A screen of crystals of three elements by effective hole mass

Among 12 crystals of three elements, we look for one with an effective hole mass of 2.312 mₑ, within 0.100 mₑ, calculating each candidate separately with AM05 in SIESTA 5.4.2. The structures used here come from an earlier relaxation with PBEsol. Earlier calculations give the band gap for every candidate, as shown in the table.

| candidate | band gap (eV) |
|---|---|
| AlGaO3 (R32) | 3.94 |
| TiMnO3 (R-3) | 1.16 |
| Al2BP3 (I-4m2) | 0.77 |
| LaAlO3 (P-3m1) | 2.06 |
| Y5GaN6 (P-6m2) | 1.01 |
| LaScO3 (P-3m1) | 2.96 |
| TiSiC2 (P3m1) | 0.69 |
| Y2GaN3 (P3m1) | 1.05 |
| LaYO3 (P-3m1) | 3.94 |
| MgZn7O8 (Amm2) | 1.13 |
| AlBiS3 (P2_1/m) | 1.40 |
| TaVO5 (P2_1/m) | 1.51 |

Earlier results indicate that, for crystals of three elements, the effective hole mass is mostly larger where the band gap is larger. The choice of candidates follows this pattern. The first candidate is TiSiC2, and its effective hole mass comes out as 1.223 mₑ. To bring the value up, the search moves to a larger band gap. With 1.16 eV, TiMnO3 is chosen, and it gives 2.274 mₑ. That matches the target of 2.312 mₑ, so this is the crystal that was sought.